### Finding a crystal with the wanted interlayer binding energy among sheets that contain sulfur

Using rev-vdW-DF2 in VASP, we go through 10 sheets that contain sulfur one at a time, looking for an interlayer binding energy of 0.367 J/m² within 0.005 J/m².

Here is the layer spacing for each candidate, taken from earlier calculations.

\begin{tabular}{lrr}
\hline
candidate & form & layer spacing (Å) \\
\hline
SnBiSbS4 & parallel, S over S & 13.61 \\
NbS2 & turned 180°, S over S & 6.52 \\
GaS & turned 180°, S over Ga & 7.81 \\
WS2 & turned 180°, S over W & 6.22 \\
Ge2Sb2S5 & turned 180°, S over S & 16.40 \\
GaInS2 & turned 180°, S over In & 8.02 \\
Bi2S3 & turned 180°, S over Bi & 9.37 \\
MgSiS3 & turned 180°, S over S & 9.56 \\
GeBiSbS4 & parallel, S over Ge & 13.01 \\
GeSb2Te3S & parallel, Te over Te & 14.52 \\
\hline
\end{tabular}

For sheets that contain sulfur, earlier results suggest a simple rule: a larger layer spacing mostly means a lower interlayer binding energy. We follow it here. The first candidate is GeBiSbS4, and its interlayer binding energy comes out as 0.294 J/m². The value is too low. Going to a smaller layer spacing, the next candidate is GaInS2 at 8.02 Å, giving 0.253 J/m². This goes against the rule of thumb: GaInS2 takes us further from the target. The layer spacing is only part of the story, so we keep looking. Since the result is below the target, we pick WS2, with a smaller layer spacing of 6.22 Å. Result: 0.364 J/m². Close enough to 0.367 J/m². This crystal is the one we were after.